Searching crystals of space group P4/nmm for a given band gap

The question: which of 11 crystals of space group P4/nmm has a band gap of 3.222 eV, within 0.100 eV? We calculate the band gap with PBE in the unnamed plane-wave code, one candidate at a time. We start from known values. Earlier calculations give the following formation energies:

| candidate | formation energy (eV/atom) |
|---|---|
| NaLaSO | -2.3022 |
| NbCr2WN2 | -0.4502 |
| CaCdPF | -1.7385 |
| YInPt2P | -0.7485 |
| LaCuSO | -2.0442 |
| TiCu | -0.1467 |
| BaCdBiF | -1.7395 |
| BaSrTiRuO6 | -2.4417 |
| CsRbHgPdI6 | -0.8882 |
| WO3 | -2.1656 |
| NbPO5 | -2.4660 |

For crystals of space group P4/nmm, earlier results suggest a simple rule: a higher formation energy mostly means a smaller band gap. We follow it here. Starting with WO3, we get 0.615 eV. Too low, so we move to a lower formation energy and try NbPO5 (-2.4660 eV/atom), which gives 3.270 eV. This is the crystal we were looking for, found after two runs.